### Finding a target ionisation energy among films with (100) faces

An ionisation energy of 5.75 eV, within 0.10 eV, is looked for among 13 films with (100) faces. Candidates are calculated singly with PBEsol in the unnamed code.

The mean nearest-neighbour distance of each candidate, known from earlier calculations, is listed in the table below.

\begin{tabular}{lrrr}
\hline
candidate & crystal structure & film & mean nearest-neighbour distance (Å) \\
\hline
ZrTiO4(100) & Pmma & 9.7 Å & 1.9369 \\
Ca2PtO4(100) & Pbam & 11.4 Å & 2.0864 \\
GaAg2BS4(100) & I-4 & 11.0 Å & 2.1085 \\
Ga2In3As5(100) & Imm2 & 6.3 Å & 2.5185 \\
TiWO5(100) & Pmn2\_1 & 3.8 Å & 1.7780 \\
NbGaO4(100) & I-4m2 & 5.7 Å & 1.8854 \\
Cd5Te3Se2(100) & I-4m2 & 9.0 Å & 2.6692 \\
KNa2AsO4(100) & I-42m & 11.5 Å & 1.9659 \\
CdSO4(100) & Pmn2\_1 & 13.0 Å & 1.6088 \\
ZnCd2S3(100) & C2 & 6.0 Å & 2.3512 \\
PbSe2(100) & I4/mcm & 12.8 Å & 2.6141 \\
WO3(100) & P4/ncc & 7.9 Å & 1.7725 \\
ThHfSi2O8(100) & I-4m2 & 6.9 Å & 1.7321 \\
\hline
\end{tabular}

Among films with (100) faces, a larger mean nearest-neighbour distance has mostly been found together with a lower ionisation energy in earlier results. The choice of the next candidate was guided by this. ThHfSi2O8(100) is calculated first, and its ionisation energy comes out as 7.10 eV. The result is above the target. GaAg2BS4(100), whose mean nearest-neighbour distance is larger (2.1085 Å), is calculated next, and 5.70 eV is obtained. With this, the sought crystal is found, and no further candidates were calculated.